## MoTeS (P-3m1): biaxial strain in the (0001) plane required for a target volume per atom

The task is to find the biaxial strain in the (0001) plane that brings the volume per atom of MoTeS (P-3m1) to 21.44 Å³, within 0.10 Å³, with PBE+D3(BJ) calculations in VASP. No settings other than -3, -1.5, 0, +1.5 and +3 % were accessible to the calculations.

The initial run at −3 % yields 19.59 Å³. The value so far is too low. Since stretching a crystal usually gives it more volume, the next setting is 0 %, which gives 20.56 Å³. A straight line through the last two runs reaches the target at about +2.7 %. The nearest available setting, +3 %, gives 21.50 Å³. With this value inside the tolerance, no further runs are needed.